Among 13 films that contain magnesium, the aim is to find one whose surface energy is 0.8 J/m², within 0.1 J/m². Each candidate is calculated in turn with HSE06 using the unnamed code. For each candidate, the mean nearest-neighbour distance is already known from earlier calculations:

```
candidate,crystal structure,film,mean nearest-neighbour distance (Å)
Mg2InCuS4(100),I-42m,5.6 Å,2.3800
Mg2CdSe3(010),Cc,12.7 Å,2.5530
Mg6Se5S(010),C2/m,17.2 Å,2.6262
MgTiO3(11-20),R3c,5.1 Å,1.8441
MgNiO3(0001),R-3,9.0 Å,1.8644
MgGeO3(10-11),R-3,8.2 Å,1.8435
Mg2CdHgTe4(11-20),P3m1,4.6 Å,2.7368
Mg2V2O7(110),C2/m,5.0 Å,1.7493
MgHgS2(010),Cm,10.3 Å,2.4364
MgZnTe2(110),I-42d,20.0 Å,2.6763
Mg2ZnCdSe4(100),I-42m,5.9 Å,2.3866
MgVO3(110),Cmcm,14.0 Å,1.7870
Mg2Zn3TeSe4(11-20),R3m,4.1 Å,2.4455
```

The choice is guided by a trend seen in earlier results for films that contain magnesium: those with a larger mean nearest-neighbour distance mostly show a lower surface energy.

First, Mg2Zn3TeSe4(11-20) is calculated. Its surface energy is 0.2 J/m². The value falls short of the target. Next is MgNiO3(0001), which has a smaller mean nearest-neighbour distance (1.8644 Å), and it gives 0.8 J/m². This crystal is the one that was looked for, so the search ends after two runs.